One of 13 crystals of space group P4/mmm is to be identified whose bulk modulus comes to 58 GPa, within 10 GPa. The candidates are calculated in turn with PBE in Quantum ESPRESSO.

The volume per atom of each candidate is known from earlier calculations and is listed in the following table.

```
candidate   volume per atom (Å³)
LiInSe                      25.9
AuPt                        16.7
Na2TaNbO6                   12.6
CsTlIBr                     49.5
NaLiLa2Se4                  27.5
Rb5ICl4                     39.8
ZrHfN2                      11.9
K5ICl4                      34.6
MnPd                        14.8
LiHgO                       13.9
Cs5ICl4                     46.0
TaRuC2                      10.7
CsPbIF2                     33.6
```

Within crystals of space group P4/mmm, those with a larger volume per atom have in earlier results mostly shown a lower bulk modulus. The next candidate is chosen with this in mind.

Starting with Cs5ICl4, one obtains 9 GPa. Since the value is too low, the search moves to a smaller volume per atom and takes Rb5ICl4 (39.8 Å³), which yields 11 GPa. The result falls short of the target. The next candidate is therefore CsPbIF2, whose volume per atom is smaller at 33.6 Å³. Its result is 25 GPa. By a linear estimate, the target corresponds to a volume per atom of about 19.0 Å³. The candidate nearest to this, AuPt at 16.7 Å³, yields 190 GPa. Joining the two most recent results by a straight line indicates a volume per atom of about 30.2 Å³. Among those left, NaLiLa2Se4 (27.5 Å³) lies nearest and gives 50 GPa. The crystal sought has thereby been found, after five runs in total.